The question is which biaxial strain in the (0001) plane brings the minimum optical phonon frequency of LiScS2 (R-3m) to 186 cm⁻¹, within 1 cm⁻¹. Each run uses PBE in CP2K. The search is limited to runs at -3, -2, -1 and 0 %.

Starting at 0 % gives 181 cm⁻¹.

The first run sat at the edge of the settings and fell short. Only one side is left to try. -2 % comes next and yields 191 cm⁻¹.

The last two runs, joined by a straight line, point to about -1.0 %. -1 % is the closest available and gives 186 cm⁻¹.

That meets the target of 186 cm⁻¹ within tolerance. The search stops here, after three runs.

The table below lists each run in the order it was made.

| strain (%) | min. optical phonon at Γ (cm⁻¹) |
|---|---|
| 0 | 181 |
| -2 | 191 |
| -1 | 186 |